This search looks for the share of Sn replaced by Ge that brings the band gap of Si3Sn (P3m1) to 0.89 eV, to within 0.02 eV, using HSEsol calculations in VASP 6.6.1. These calculations start from structures relaxed with another method, PBEsol. Calculations can be performed at 0, 33.3, 66.7 and 100 % only.

The first run, at 33.3 %, gives 0.64 eV. The value is below the target, and the direction is not yet known. A second run is made at 100 %, giving 0.89 eV. With this result inside the tolerance, the workflow finishes after two runs.